Search over biaxial strain in the (100) plane for a target mean nearest-neighbour distance in Ge2SnPb (Pmm2)

Which biaxial strain in the (100) plane gives Ge2SnPb (Pmm2) a mean nearest-neighbour distance of 2.647 Å, within 0.001 Å? Runs with PBEsol in CP2K 2026.2 are used to find it. Runs are available only at -2.4, -1.6, -0.8 and 0 %.

The first setting is 0 %. It gives 2.653 Å. So far the result is too high. Because stretching a crystal usually moves its atoms apart, the search moved to -0.8 %. That run gave 2.650 Å. The last two runs, joined by a straight line, point to about -1.60 %. The next run is at -1.6 %, the nearest setting. It gives 2.647 Å. No further runs are needed. The tolerance is met.

Below is a table of all runs from this description, listed in order of execution.

```
strain (%)  mean nearest-neighbour distance (Å)
0                                         2.653
-0.8                                      2.650
-1.6                                      2.647
```